# Searching crystals that contain hafnium for a target shear modulus

This search covers 14 crystals that contain hafnium. The goal is a shear modulus of 22 GPa within 3 GPa, and candidates are calculated one after another using SevenNet-0 in SevenNet 0.13.0. Previous calculations provide the volume per atom for every candidate:

```
candidate    structure  volume per atom (Å³)
ZrHfNb2W2         Imm2                  19.5
Hf4WC5            R-3m                  12.1
Sr3Hf2NbO9       P-3m1                  14.0
HfV3Si4Ge4        C222                  14.6
BaCaHf2O6        Fm-3m                  14.3
BaHfFe2Si2        P4mm                  20.1
Hf2Ti2VN5          R3m                  10.4
Zr4HfC2O3         R-3m                  12.7
Hf3CoPd2Ge3       Amm2                  16.5
HfSi2SnO8        I-4m2                  11.1
MgHfCdGeO6          R3                  11.4
ScHfB4            Immm                  10.0
YHfCoNi         Pmc2_1                  17.9
Hf6SiSnO16        C2/m                  12.1
```

We rely on a trend seen earlier for crystals that contain hafnium: where the volume per atom is larger, the shear modulus is mostly lower. This helps decide which candidate comes next.

We start with ScHfB4. It gives 91 GPa.

Since the value is too high, the next choice is YHfCoNi, whose volume per atom of 17.9 Å³ is larger. It yields 21 GPa.

This is close enough to the target, and the search among the candidates ends here after two runs.